Dependence of the mean nearest-neighbour distance of In6SbAs2P3 (P3m1) on biaxial strain in the (0001) plane

Calculations with PW91 in SIESTA 5.4.2 were used to establish at which biaxial strain in the (0001) plane the mean nearest-neighbour distance of In6SbAs2P3 (P3m1) comes to 2.629 Å, with a tolerance of 0.001 Å. Runs can be carried out at -1.5, -1, -0.5 and 0 % and at no other settings.

At 0 %, the first calculation yielded 2.638 Å.

Because stretching a crystal usually moves its atoms apart, a result that is too high indicates on which side the next setting lies. -0.5 % was therefore run, giving 2.633 Å.

From a straight line through the last two points, the target is expected at approximately -0.90 %, so the nearest available setting, -1 %, was used next, giving 2.629 Å.

The target of 2.629 Å is thereby met within the tolerance, and the search was stopped.